Among 13 crystals that contain nitrogen, I look for a density of 6.5 g/cm³ within 0.3 g/cm³. Each candidate is calculated in turn with r2SCAN in the unnamed code.

For guidance, the table below gives the known mean atomic mass of each candidate.

| candidate | structure | mean atomic mass (u) |
|---|---|---|
| ZrHfTiN3 | I4mm | 60 |
| Ca3LiMgB3N6 | R-3m | 19 |
| ScN | P4_2/mnm | 29 |
| YScInN3 | Imm2 | 48 |
| Y3AlN4 | R-3m | 44 |
| HfTiNbN3 | I4mm | 60 |
| ZrTi2N2O | I4mm | 38 |
| CuAg2Se3C3N3 | Cm | 50 |
| Al7BN8 | P3m1 | 19 |
| HfNb3CN3 | Pm-3m | 64 |
| Al5Ga3As4N4 | Cm | 44 |
| Nb4Al2CN | P-3m1 | 56 |
| NaLi3H8N4 | C2 | 7 |

Since earlier results for crystals that contain nitrogen mostly pair a higher mean atomic mass with a higher density, I use the mean atomic mass to pick which candidate to try.

I start with Y3AlN4, whose density comes out as 5.6 g/cm³.

The result falls short of the target. I therefore choose CuAg2Se3C3N3, whose mean atomic mass is higher at 50 u, and obtain 3.5 g/cm³.

The value for CuAg2Se3C3N3 runs against the expected trend, so I cannot rely on the mean atomic mass alone. Since the value is too low, the next candidate should have a higher mean atomic mass. I take HfNb3CN3 (64 u), which yields 9.6 g/cm³.

From a linear estimate based on the last two results, I expect the target near a mean atomic mass of 57 u. The nearest remaining candidate is Nb4Al2CN, at 56 u, which yields 6.6 g/cm³.

The value agrees with 6.5 g/cm³ within the tolerance, so this crystal is the answer to the search.